**Tuning the work function of ScAuSn (half-Heusler) by thickness of a film with (110) faces**

At what thickness of a film with (110) faces does ScAuSn (half-Heusler) have a work function of 4.059 eV, within 0.010 eV? Calculations with LAK in VASP 6.6.1 answer this. Structural relaxation preceded these calculations and was done with r2SCAN. Calculations are available only at the following settings: 6.9, 11.5, 16.1 and 20.7 Å.

The first run, at 16.1 Å, gives 4.094 eV. This is too high. A single run does not show which way to go, so a second run is made at 6.9 Å. It gives 4.348 eV. Since the result moved the wrong way, 20.7 Å, on the opposite side, is tried next and gives 4.053 eV. With that, the result lies within the tolerance, and the search stops after three runs.